The candidates are 9 crystals of space group R3m that contain nitrogen, and the target is a formation energy of -0.849 eV/atom, within 0.060 eV/atom. Calculations with PET-OMAD-S in UPET treat them one at a time. The table below lists the volume per atom of every candidate, taken from earlier calculations.

```
candidate    volume per atom (Å³)
Ge2SnN4                    11.059
Zr2Hf2Ti3N7                10.609
TiMoN                      11.883
AlInSbN                    21.344
Si2GeN4                     8.819
HfGe2N4                    11.159
Zr2Nb2VN5                  10.599
TiRuCN                      9.793
InBSbN                     17.007
```

Earlier results for crystals of space group R3m that contain nitrogen show that those with a larger volume per atom mostly have a higher formation energy, and this guides the choice of candidates.

First, Ge2SnN4 is calculated, giving a formation energy of -0.025 eV/atom. The value is too high, which points to a smaller volume per atom. The next candidate, Si2GeN4 at 8.819 Å³, gives -0.828 eV/atom. This is the crystal that matches -0.849 eV/atom, found after two runs.